Our aim is to tune the biaxial strain in the (001) plane until the in-plane stress of ScAl2GaN4 (Pm) equals 4.890 GPa within 0.500 GPa, with every step computed using PBE in VASP 6.6.1. For this question we are restricted to runs at -1.6, -0.8, +0.8 and +1.6 %.

At +0.8 %, the initial run gives a value of 2.348 GPa.

The result up to this point is too low. It is known that more stretching needs more tensile stress, so the setting has to be shifted accordingly, and with +1.6 % the calculation gives 4.631 GPa.

Since this is within the tolerance, no further runs are needed, and the search ends after two runs.